At which strain along [1-100] under uniaxial stress does the volume per atom of FeNi (WC type) equal 10.684 Å³, within 0.004 Å³? Calculations with PBEsol in Quantum ESPRESSO settle it. The search is limited to -2.4, -1.6, -0.8 and 0 %. Runs cannot be made at any other setting.

The opening run uses 0 %. It yields 10.742 Å³. The value so far is too high. It is known that stretching a crystal usually gives it more volume. The next setting is therefore −0.8 %. It gives 10.713 Å³. A linear estimate from the last two runs points to about −1.60 %. The closest setting that can be used is −1.6 %. The result there is 10.682 Å³. This run at −1.6 % gives 10.682 Å³. That is close enough to 10.684 Å³. The search ends here.